The question here is which of the 10 films with (10-10) faces comes to a surface energy of 0.782 J/m², to within 0.100 J/m². Calculations are done one candidate at a time, with PET-MAD-S 1.6 in UPET. The candidates and their mean nearest-neighbour distances, as obtained in earlier calculations, are as follows:

| candidate | crystal structure | film | mean nearest-neighbour distance (Å) |
|---|---|---|---|
| CuAuSn2(10-10) | P-3m1 | 3.7 Å | 2.65 |
| NbMoAs2(10-10) | P-3m1 | 5.8 Å | 2.59 |
| Mg5Pb(10-10) | P-62m | 19.3 Å | 3.15 |
| PdSb(10-10) | NiAs type | 14.1 Å | 2.71 |
| HfTi2N3(10-10) | P-3m1 | 7.9 Å | 2.03 |
| GaSe(10-10) | NiAs type | 9.8 Å | 2.64 |
| ZrTiN2(10-10) | R-3m | 3.6 Å | 2.02 |
| TiTa2C3(10-10) | P-3m1 | 8.1 Å | 2.06 |
| TaN(10-10) | P-62m | 12.0 Å | 2.08 |
| HfTiC2(10-10) | R-3m | 5.5 Å | 2.03 |

Earlier results for films with (10-10) faces show that those with a larger mean nearest-neighbour distance mostly have a lower surface energy, and this guided the choice of candidates.

First candidate: HfTi2N3(10-10), 2.845 J/m².

Too high. Moving to a larger mean nearest-neighbour distance, the search takes NbMoAs2(10-10), at 2.59 Å, which returns 1.193 J/m².

Taking the last two results as points on a straight line places the target at a mean nearest-neighbour distance near 2.73 Å. With 2.71 Å, PdSb(10-10) is the nearest remaining candidate. It gives 0.704 J/m².

The result lies within the tolerance, which makes this the crystal being looked for.